Screening crystals that contain lead for a target effective hole mass

Among 11 crystals that contain lead, a crystal is sought whose effective hole mass lies within 0.05 mₑ of 1.81 mₑ. The effective hole mass is obtained candidate by candidate from PBE calculations in SIESTA. For each candidate, the band gap has been determined in earlier calculations. These values are as follows.

```
candidate    structure  band gap (eV)
ZnHg2Pb3Te6       P3m1           0.46
ZnPbSeS           Pmm2           0.66
Ti3SnPb2O9      P4/mmm           1.37
Cs2SnPbICl5       Pmmm           1.22
Cs2CdPbBr6      P4/mmm           1.43
Sc2PbTe4          Pnma           0.60
SrPbO2          P4/mmm           0.43
PbF2              Pnma           4.28
ZnPb4Te3S2          Cm           0.86
SrZrSnPbO6      P4/mmm           1.31
ZnPb2Se2S        I-4m2           1.00
```

Among crystals that contain lead, earlier results indicate that a larger band gap mostly goes with a larger effective hole mass. The selection of candidates is guided accordingly.

The first candidate is Sc2PbTe4, whose effective hole mass comes out as 0.36 mₑ.

The last result is too low, so a crystal with a larger band gap was taken next: PbF2, with a band gap of 4.28 eV. It gave 1.81 mₑ.

The result matches the target of 1.81 mₑ, so this is the crystal that was looked for.